At which pressure does the volume per atom of Al8C3N4 (R-3m) come to 11.305 Å³, within 0.030 Å³? This is determined with PBE in SIESTA. Calculations are available only at 0, 2.5, 5 and 10 GPa.

At 2.5 GPa, the first run yields 11.148 Å³. The value so far is too low. Since pressure lowers the volume per atom, the next setting is 0 GPa, which gives 11.309 Å³.

This lies within tolerance, so the search stops after two runs. Interpolation between the runs places exactly 11.305 Å³ at about 0.06 GPa.